**Looking through crystals that contain selenium for a suitable band gap**

The question here is which of 10 crystals that contain selenium has a band gap of 3.905 eV, within 0.100 eV. The band gap is calculated one candidate at a time with HSE06 in VASP. A separate method, r2SCAN, was used to relax the crystal structures before these calculations were made.

Before the search starts, the mean atomic mass of each candidate is known. The values are given below.

| candidate | structure | mean atomic mass (u) |
|---|---|---|
| Mg2SeS | P-4m2 | 39.91 |
| SnPb2Se3 | Immm | 128.34 |
| HgCdSe2 | Cm | 117.74 |
| Bi2Sb2Te3Se3 | Pm | 128.12 |
| Hg7SeS6 | Imm2 | 119.68 |
| MgCdSe2 | I-42d | 73.66 |
| GaTlSe2 | I4/mcm | 108.01 |
| Sn4PbTe4Se | I4/mmm | 127.14 |
| Mg4PbSe2S3 | I4mm | 55.85 |
| BaSe3 | C2/m | 93.56 |

For crystals that contain selenium, previous calculations suggest that a higher mean atomic mass usually goes together with a smaller value of the band gap. The search made use of this trend.

Bi2Sb2Te3Se3 is calculated first, with a result of 0.000 eV.

The value is too low. The next choice is therefore Mg4PbSe2S3, which has a lower mean atomic mass of 55.85 u, and its result is 1.632 eV.

The result lies below the target, so Mg2SeS is tried next, as its mean atomic mass is lower (39.91 u). It gives 3.857 eV.

This is within the tolerance of the target, so this crystal is the one that was looked for.